Finding the biaxial strain in the (001) plane that gives Al5AsP4 (I-4) the density we want

At what biaxial strain in the (001) plane does the density of Al5AsP4 (I-4) reach 2.69 g/cm³, to within 0.01 g/cm³? In this example we answer that question with r2SCAN calculations in GPAW 26.7.0. Only the following settings are available for the runs: -3, -2, -1 and 0 %.

A first run at 0 % returns 2.64 g/cm³.

So far the value is too low. Since stretching a crystal usually lowers its density, the next setting to try is -2 %, which gives 2.69 g/cm³. This is within the tolerance, so the search ends here.